An effective hole mass of 1.09 mₑ, to within 0.04 mₑ, is sought among 11 crystals that contain selenium. Each candidate in turn is calculated with PBE in VASP 6.6.1.

The table below gives the minimum direct gap of each candidate, taken from earlier calculations.

```
candidate,minimum direct gap (eV)
In4Te2SeS (Cm),0.6
BaPSe3 (P2_1/c),2.2
Zn3Cd4Se7 (Imm2),0.6
Cd2SeS (P-4m2),0.7
ZnSnTeSe (P3m1),1.1
K2ZnSiSe4 (I-4),2.2
Zn3Pb5SeS7 (P3m1),1.2
Zn6Te2Se3S (P3m1),0.3
Zn2Pb2Se3S (Pm),0.6
MgPb2SeS2 (Immm),1.4
Zn3GeTeSe2S (Pm),1.3
```

Among crystals that contain selenium, a larger minimum direct gap has mostly gone with a larger effective hole mass in earlier results, and the choice of candidates is guided by this.

1. For ZnSnTeSe, the first candidate, the effective hole mass comes out at 0.48 mₑ.
2. The value is too low. A crystal with a larger minimum direct gap is taken next, BaPSe3 (2.2 eV), and gives 1.09 mₑ.

Being within the tolerance, this crystal satisfies the search, and no further candidates are examined.